Here the search runs over 10 crystals that contain aluminium, seeking a band gap of 2.838 eV within 0.200 eV. We compute one candidate at a time, with PBE in SIESTA 5.4.2. Note for reference: the atomic positions and cells were relaxed with PBEsol before these calculations were run. We already have the mean atomic mass for all candidates. These values are listed here.

| candidate | structure | mean atomic mass (u) |
|---|---|---|
| AlN | wurtzite | 20 |
| AlInAsP | P3m1 | 62 |
| Al6Co2RhRu3 | P2/m | 57 |
| Al6CoNi2 | I4/mmm | 38 |
| ScAl2GaN4 | P3m1 | 28 |
| TiAl2W3C2 | P3m1 | 85 |
| Al2CuIr | Cmme | 77 |
| LuAl3O6 | R3 | 35 |
| Al2AsP | Ima2 | 40 |
| Sc2Hf2Al3 | P6/mmm | 75 |

In earlier results for crystals that contain aluminium, candidates with a higher mean atomic mass have mostly had a smaller band gap, which points the search in a useful direction.

1. The first candidate is Al2AsP, with a band gap of 1.244 eV.
2. The result lies below the target. We therefore move to AlN, with a lower mean atomic mass of 20 u, and obtain 4.352 eV.
3. A linear estimate based on the last two results suggests a mean atomic mass of about 30 u. We therefore calculate ScAl2GaN4, whose mean atomic mass of 28 u is the nearest remaining, and find 2.969 eV.

Since the result lies within the tolerance, this is the crystal sought and no further candidates need checking.